Find, among 15 crystals of two elements, one with a Young's modulus of 54.88 GPa within 10.00 GPa. Each candidate is calculated in turn with LDA in SIESTA.

From earlier calculations, the candidates have the following values of mean nearest-neighbour distance.

\begin{tabular}{lr}
\hline
candidate & mean nearest-neighbour distance (Å) \\
\hline
LiMg (CsCl type) & 2.911 \\
CdSe (P6\_3/mmc) & 2.640 \\
PtS2 (Pa-3) & 2.388 \\
AlSb (zinc blende) & 2.656 \\
GaAs (wurtzite) & 2.438 \\
InBi (zinc blende) & 2.890 \\
Si7Ge (P-43m) & 2.356 \\
NiRu (P4/mmm) & 2.541 \\
TiP (rock salt) & 2.448 \\
TaW (CsCl type) & 2.760 \\
ZrGe (rock salt) & 2.690 \\
SnTe (rock salt) & 3.135 \\
TiZn (CsCl type) & 2.639 \\
TiGe (rock salt) & 2.547 \\
TaN (WC type) & 2.200 \\
\hline
\end{tabular}

Guide: in earlier results for crystals of two elements, the Young's modulus is mostly lower where the mean nearest-neighbour distance is larger.

The search begins with NiRu, giving 364.13 GPa. The result is above the target, so we move to a larger mean nearest-neighbour distance and take LiMg, at 2.911 Å. Result: 48.72 GPa. This is the one looked for. It agrees with 54.88 GPa within the tolerance.